The volume per atom of PdPtTe4 (P2_1/c) should come to 23.85 Å³, within 0.02 Å³. The strain along [001] under uniaxial stress that achieves this is sought with PBEsol in VASP 6.6.1. At -2.4, -1.2, 0, +1.2 and +2.4 % a run is possible, and at no other setting.

The first run, at 0 %, gives 23.78 Å³. So far the result is too low, and stretching a crystal usually gives it more volume. That points to +2.4 %, which gives 23.92 Å³. The last two results, joined by a straight line, point to about +1.2 %. At +1.2 %, the closest setting, the value is 23.85 Å³. Close enough to 23.85 Å³. The search stops after three runs.